The task is to find which of 14 crystals that contain arsenic has a mean nearest-neighbour distance of 2.41 Å, within 0.01 Å. The mean nearest-neighbour distance is calculated for one candidate at a time with MACE-MPA-0 in MACE 0.3.16.

The table below gives the known mean atomic mass for every candidate.

| candidate | structure | mean atomic mass (u) |
|---|---|---|
| In3As2P | Imm2 | 87.55 |
| CeAsO | P4/nmm | 77.01 |
| La4As3N | Pm-3m | 99.30 |
| HfRh3Ir3As4 | Amm2 | 123.96 |
| Al5GaAs6 | Pmm2 | 54.51 |
| GaIn3Sb2As2 | P3m1 | 100.94 |
| Al2Ga5As5P2 | R3m | 59.94 |
| RbRuMoAs2 | I-4m2 | 86.47 |
| GaTlAsP | Pmm2 | 95.00 |
| BaFeCoAs2 | I-4m2 | 80.39 |
| AlGaAsP | Cm | 50.65 |
| SrRu2As2 | I4/mmm | 87.92 |
| Nb2AsC | P6_3/mmc | 68.19 |
| AgAs2 | I4/mcm | 85.90 |

In crystals that contain arsenic, the mean nearest-neighbour distance is mostly larger when the mean atomic mass is higher, as earlier results show. The search uses this trend to pick candidates. The first candidate is RbRuMoAs2, with a mean nearest-neighbour distance of 2.73 Å. To lower the result, the search moves to a lower mean atomic mass, choosing AlGaAsP (50.65 u). Its result is 2.41 Å. This crystal is the one that was looked for, and the search ends after two runs.